# Looking through crystals that contain barium for a set value of formation energy

This search goes through 12 crystals that contain barium one at a time, calculating the formation energy with LDA in Quantum ESPRESSO 7.5, until one reaches -3.2459 eV/atom within 0.1000 eV/atom.

From earlier work, the mean nearest-neighbour distance of each candidate is as follows.

| candidate | structure | mean nearest-neighbour distance (Å) |
|---|---|---|
| BaSrZrPbO6 | Pmmm | 2.233 |
| BaO | P6_3/mmc | 2.584 |
| Ba2HfPbO6 | P4/mmm | 2.233 |
| BaAuSi2Ge | I4mm | 2.682 |
| BaTaO3 | cubic perovskite | 2.191 |
| BaCuTeF | P4/nmm | 2.614 |
| Ba2HfTiO6 | P4/mmm | 2.156 |
| BaSrHfTiO6 | Pmm2 | 2.094 |
| Ba2TaAlO6 | Fm-3m | 2.123 |
| BaZr2PbO6 | Amm2 | 2.145 |
| BaFe2S4 | I4/m | 2.242 |
| Ba2TaBiO6 | Fm-3m | 2.202 |

Among crystals that contain barium, a larger mean nearest-neighbour distance has mostly gone with a higher formation energy in earlier results. The search uses this as a guide.

1. The first candidate is Ba2HfPbO6, and its formation energy comes out as -2.8835 eV/atom.
2. As the result is above the target, the next candidate should have a smaller mean nearest-neighbour distance. Ba2HfTiO6, at 2.156 Å, comes out at -3.6361 eV/atom.
3. On a straight line through the last two results, the target would lie at a mean nearest-neighbour distance of roughly 2.196 Å. Among the remaining candidates BaTaO3 comes closest, with 2.191 Å. It gives -3.2927 eV/atom.

This crystal meets the target of -3.2459 eV/atom, so no further candidates need checking.